Finding the pressure that gives PbF2 (fluorite) the wanted bulk modulus

To find the pressure that gives PbF2 (fluorite) a bulk modulus of 166.09 GPa (within 3.00 GPa), I ran VASP 6.6.1 with PBEsol at several settings. Keep in mind that the settings are limited to 5, 10, 15 and 20 GPa.

I started at 5 GPa. That gave 100.59 GPa. Since the first setting sits at the edge of the range and fell short, only one direction is open. I ran 10 GPa next. The result is 122.92 GPa.

A straight line through the two latest results hits the target near 19.7 GPa. The nearest setting is 20 GPa, and there the result was 164.66 GPa. This lies within the tolerance of the target. The search took three runs.